The task is to find, among 11 crystals that contain aluminium, one whose density is 12.5 g/cm³ within 0.3 g/cm³. Calculations use SevenNet-l3i5 in SevenNet, one crystal at a time.

Each candidate's mean atomic mass is known beforehand, as listed below.

\begin{tabular}{lrr}
\hline
candidate & structure & mean atomic mass (u) \\
\hline
Ta2Al8NiCu & P4/mmm & 58.3 \\
La2ScAlO6 & C2/m & 44.6 \\
Zr3AlC2 & P6\_3/mmc & 54.1 \\
Al3GaS6 & R-3 & 34.3 \\
BaAl4Si3 & P4/mmm & 41.2 \\
YAlO3 & R32 & 32.8 \\
Ti3Al2Mo3C4 & P3m1 & 44.5 \\
Hf2AlB2 & Cmmm & 81.1 \\
AlIn2N3 & R3 & 49.8 \\
AlPt & CsCl type & 111.0 \\
AlInAsP & I2\_12\_12\_1 & 61.9 \\
\hline
\end{tabular}

Among crystals that contain aluminium, a higher mean atomic mass has mostly gone with a higher density in earlier results, and the choice follows this.

For Ti3Al2Mo3C4, the first candidate, the result is 5.9 g/cm³. Too low, so next is AlPt, with its higher mean atomic mass (111.0 u). It comes out at 12.5 g/cm³. The match to 12.5 g/cm³ identifies this crystal as the one sought. Two runs were made in all.